The lattice parameter c of Zn5Te2Se2S (Cm) is to be brought to 10.9552 Å, within 0.0400 Å, by a suitable choice of share of Zn replaced by Cd. The calculations use PBE in VASP 6.6.1. Only the settings 0, 20, 60, 80 and 100 % are available for runs.

The result of the first run, at 80 %, is 10.7775 Å.

With the result too low and only one point so far, a second run at 20 % is needed. It yields 10.3132 Å.

Going in the other direction, the next run at 100 % gives 10.9360 Å.

Since this falls within the tolerance, the search is complete after three runs.